Runs with r2SCAN in the unnamed plane-wave code are used to find the pressure at which the mean nearest-neighbour distance of ZrHfTaN3 (P3m1) equals 2.209 Å within 0.002 Å. Calculations are available only at the following settings: 0, 5, 10 and 20 GPa.

Starting at 20 GPa, the run gives 2.190 Å. So far the result is too low. It is known that pressure usually brings the atoms closer together. The search therefore continues with 10 GPa and obtains 2.210 Å.

The result is close enough to the target of 2.209 Å, and the search stops here. Between the runs, an interpolation places 2.209 Å at about 10.50 GPa.